**Selection by density of states near the Fermi level within crystals that contain lanthanum**

Among 11 crystals that contain lanthanum, a crystal is sought whose density of states near the Fermi level lies within 0.020 states/eV per atom of 0.450 states/eV per atom. The density of states near the Fermi level is obtained candidate by candidate from PBE calculations in VASP.

Earlier calculations give the following values of the volume per atom for the candidates.

```
candidate,structure,volume per atom (Å³)
La3CoBr3,Pm-3m,31.5
La2MnFeO6,P4/mmm,11.7
LaHfFe4Si4,C2/m,14.8
La2FeCoO6,P4/mmm,11.4
LaZrGa2Pb2,Amm2,25.8
LaSnPb2,P4/mmm,29.9
LaPb2BiO6,P4/mmm,17.6
LaCuPO,P4/nmm,17.2
LaPd2As2,I4/mmm,19.9
LaAu3,P4/mmm,22.9
LaB2C2,P4/mbm,11.6
```

Earlier results for crystals that contain lanthanum show that those with a larger volume per atom mostly have a higher density of states near the Fermi level, and this guides the choice of candidates.

The search started from LaCuPO, for which the calculated density of states near the Fermi level is 0.404 states/eV per atom. Because the result is too low, a candidate with a larger volume per atom followed, namely LaPb2BiO6 with 17.6 Å³. The calculated value is 0.247 states/eV per atom. Contrary to the guiding tendency, LaPb2BiO6 led away from the target, which suggests that factors other than volume per atom play a part. Further candidates are examined below. Since the value falls short of the target, the next candidate was chosen with a larger volume per atom. This is LaAu3, at 22.9 Å³, and the result was 0.444 states/eV per atom. This crystal meets the requirement, and the search is accordingly closed.